## Finding a target Fermi velocity among crystals of the Cu3Au type

Among 10 crystals of the Cu3Au type, we want one whose Fermi velocity is 12.69 ×10⁵ m/s, within 0.40 ×10⁵ m/s. The Fermi velocity is calculated for each candidate in turn, with PBE in Quantum ESPRESSO.

The volume per atom for each candidate is already known from earlier calculations:

```
candidate,volume per atom (Å³)
Nb3Si,16.83
Fe3Ni,11.67
VAg3,17.67
ZrCd3,21.61
LiAl3,16.27
Al3Ag,16.92
Pt3Sn,16.74
MnPd3,15.09
NbCo3,11.99
MgAg3,17.98
```

Among crystals of the Cu3Au type, those with a larger volume per atom mostly have a higher Fermi velocity as well, judging by earlier results. That shapes which candidate we try.

Our first run is on Fe3Ni, which gives 2.68 ×10⁵ m/s. We fell short, so the next pick has a larger volume per atom. That is MgAg3, with 17.98 Å³, giving 12.78 ×10⁵ m/s. So this is the one, and the search ends here.